**Search among crystals that contain lead for a target formation energy**

Sought is the crystal among 10 crystals that contain lead with a formation energy of -2.48 eV/atom, within 0.09 eV/atom. The formation energy is calculated one candidate at a time with PBEsol in the unnamed code. Values of volume per atom already calculated for the candidates are collected in the following table.

```json
[
  {"candidate": "SiGe2Pb", "structure": "P3m1", "volume per atom (Å³)": 26.061},
  {"candidate": "HfTi2Pb3O9", "structure": "Pmm2", "volume per atom (Å³)": 13.171},
  {"candidate": "Ca3Li3CdPb", "structure": "R-3m", "volume per atom (Å³)": 26.900},
  {"candidate": "LiPbBO4", "structure": "I-4", "volume per atom (Å³)": 11.685},
  {"candidate": "Cd4PbS5", "structure": "C2/m", "volume per atom (Å³)": 20.732},
  {"candidate": "Ge3Pb2C", "structure": "P3m1", "volume per atom (Å³)": 24.134},
  {"candidate": "BaSrPb2O6", "structure": "Imm2", "volume per atom (Å³)": 15.238},
  {"candidate": "SnPb3S4", "structure": "C2/m", "volume per atom (Å³)": 25.154},
  {"candidate": "In3Ru2Pb", "structure": "Fmmm", "volume per atom (Å³)": 21.271},
  {"candidate": "Si5Ge2PbC4", "structure": "P3m1", "volume per atom (Å³)": 15.007}
]
```

The choice is guided by a trend seen in earlier results for crystals that contain lead: the volume per atom and the formation energy mostly rise together. The first candidate is Ge3Pb2C, with a formation energy of 0.60 eV/atom. This is too high, so a crystal with a smaller volume per atom is taken next: HfTi2Pb3O9, with 13.171 Å³. It gives -2.44 eV/atom. This crystal is therefore the one that was sought, and the search ends.